The target here is an ionisation energy of 5.22 eV for Ge (P4_32_12), accepted within 0.01 eV. Runs at different values of the thickness of a hydrogen-capped film with (001) faces are calculated with PBE in GPAW until one meets it. Calculations are possible at 3.6, 5.3, 7.1 and 8.9 Å. Settings in between these values are not covered.

The starting point is 7.1 Å, and the result there is 5.19 eV. This is below the target, and a single run does not show which way to move, so a second run is made at 3.6 Å. It gives 5.76 eV.

The runs at 3.6 Å and 7.1 Å bracket the target. A run at 5.3 Å, which lies between them, gives 5.22 eV. This value matches 5.22 eV within the tolerance, which ends the search.